## Search over thickness of a hydrogen-capped film with (001) faces for a target ionisation energy of Si (diamond)

The question was at which thickness of a hydrogen-capped film with (001) faces the ionisation energy of Si (diamond) reached 5.16 eV, within 0.03 eV. I answered it with calculations using r2SCAN in VASP. The structures were not relaxed in these runs, as that had already been done with PBEsol. I was limited to runs at 5.4, 10.9, 16.3 and 21.8 Å, so no intermediate settings were tried.

The starting point was 21.8 Å, and the run there gave 4.95 eV.
The result from the first run, made at an end setting, was too low. Because no setting existed past that end, the search could only continue in one direction, and 16.3 Å gave 5.02 eV.
The last step had gone the right way but not far enough, so the next run was at 5.4 Å, further on. It gave 5.57 eV.
The target lay between the results at 5.4 Å and 16.3 Å, so the next run was at 10.9 Å, between the two. It gave 5.18 eV.
That matched the target of 5.16 eV within the tolerance, so I stopped.